The question here is at which strain along [001] under uniaxial stress the band gap of SnSe (Cmcm) reaches 0.440 eV, within 0.004 eV. Calculations with HSE06@PBE in GPAW 26.7.0 are used to answer it. Before these calculations, all structures were relaxed with r2SCAN+rVV10. Calculations are available only at the following settings: -1, 0, +1 and +2 %.

Starting at 0 %, the result is 0.471 eV. Being above the target, this result calls for a second run to find the trend. At +2 % we obtain 0.530 eV. A linear estimate from the last two points puts the target near −1.1 %, so we run at −1 %, the closest setting, and obtain 0.442 eV. This is within the tolerance, so the search ends here after three runs.